# Finding the strain along [110] under uniaxial stress that gives AlSb (zinc blende) a wanted transverse strain

At which strain along [110] under uniaxial stress does the transverse strain of AlSb (zinc blende) reach 0.4 %, within 0.1 %? This is answered with PBEsol calculations in VASP. Only the following settings can be run: -3, -1.5, +1.5 and +3 %.

At +1.5 % the result is -0.4 %. The value so far is too low. Since a crystal that is stretched in one direction usually shrinks across it, the next setting should lie on the side that corrects this, so the next run uses -3 %. It gives 0.8 %.

Drawing a straight line through the last two points puts the target near -1.5 %. We run at -1.5 %, the closest setting, and get 0.4 %. The result falls within the tolerance. No further runs are needed.